At which shear strain between [11-20] and [1-100] does the mean nearest-neighbour distance of Li2MoGeO6 (R-3) come to 1.9321 Å, within 0.0006 Å? This question is addressed by optB88-vdW calculations performed with SIESTA. The search is restricted to the discrete settings 0, +1.5, +3 and +4.5 %.

The search begins at 0 %, where the value is 1.9355 Å. With the extreme setting yielding an excessive value in the first run, the remaining candidates all lie on a single side. The subsequent calculation at +1.5 % returns 1.9320 Å.

The target is reproduced within the tolerance, and the search terminates at this point. The interpolated setting for exactly 1.9321 Å is approximately +1.46 %.